# Worked example: tuning the mean nearest-neighbour distance of Ta2Co9Mo (R3m) through the biaxial strain in the (0001) plane

For Ta2Co9Mo (R3m), we look for the biaxial strain in the (0001) plane at which the mean nearest-neighbour distance comes to 2.428 Å, allowing a deviation of 0.002 Å. Each run uses PBEsol in VASP. Calculations are available only at the following settings: -1.6, -0.8, 0, +0.8 and +1.6 %.

To start, we try 0 %, which gives 2.449 Å. The value so far is too high. Because stretching a crystal usually moves its atoms apart, the next setting should lie on the side this indicates, so we try -1.6 %. It gives 2.428 Å. Since this result is within the tolerance of the target, no further run is needed.